One candidate at a time, MGGAC runs in VASP look for a crystal among 14 crystals that contain selenium with a minimum direct gap of 1.160 eV, within 0.090 eV. Structures come from an earlier relaxation with r2SCAN.

The table gives the known mean atomic mass for every candidate.

| candidate | structure | mean atomic mass (u) |
|---|---|---|
| MgCd2Se3 | P3m1 | 81.01 |
| RhPSe | P2_13 | 70.95 |
| Zn5Se4S | R3m | 67.48 |
| Pb3Te2Se | I4/mmm | 159.30 |
| BeCd2Se3 | P3m1 | 78.46 |
| Cd5Se4S | R3m | 91.00 |
| Ge3Se4O2 | P1 | 62.86 |
| Na2Al2SeS3 | C2 | 34.39 |
| TlAgSe | Pnma | 130.41 |
| Ge3Te2Se | I4/mmm | 92.01 |
| Zn4BeSe5 | I-4 | 66.54 |
| Mg2GeSnSe6 | R3 | 71.38 |
| Al2Au2SeS3 | C2 | 77.88 |
| BeCd4Se5 | I-4 | 85.35 |

The choice is guided by earlier results for crystals that contain selenium: a higher mean atomic mass has mostly come with a smaller minimum direct gap.

1. First candidate: Na2Al2SeS3, with a minimum direct gap of 4.880 eV.
2. This is too high. The next candidate should have a higher mean atomic mass. TlAgSe, at 130.41 u, gives 1.102 eV.

This is the crystal that was wanted, and the search ends.